We look for a crystal with a band gap of 2.27 eV, within 0.09 eV, among 11 crystals of space group P4/mmm. Each candidate is calculated separately with BLYP, using SIESTA 5.4.2. Structural relaxation was carried out in advance with r2SCAN, and the values were calculated for those structures.

The mean atomic mass of each candidate is known beforehand and appears in the table below.

| candidate | mean atomic mass (u) |
|---|---|
| WMoO6 | 46.97 |
| WMoS6 | 59.02 |
| Al5InN6 | 27.81 |
| Ti2NiW | 84.57 |
| YAl5N6 | 25.65 |
| Ba3TiSn2O9 | 56.08 |
| CsLaSn2O6 | 60.52 |
| WMoSe6 | 94.20 |
| CsKNb2O6 | 45.38 |
| Al5GaN6 | 24.06 |
| CuAgBr2 | 82.81 |

Earlier results for crystals of space group P4/mmm show that those with a higher mean atomic mass mostly have a smaller band gap. This trend guides the choice of the next candidate. For WMoO6, the first candidate, the result is 0.00 eV. To raise the value toward the target, we move to a lower mean atomic mass with Al5GaN6, whose mean atomic mass is 24.06 u. Its result is 2.60 eV. A straight line through the last two results puts the target at a mean atomic mass of about 26.97 u. Of the crystals left, Al5InN6 comes nearest (27.81 u), and it gives 2.23 eV. This is the crystal the search was looking for, so no further candidates need to be checked.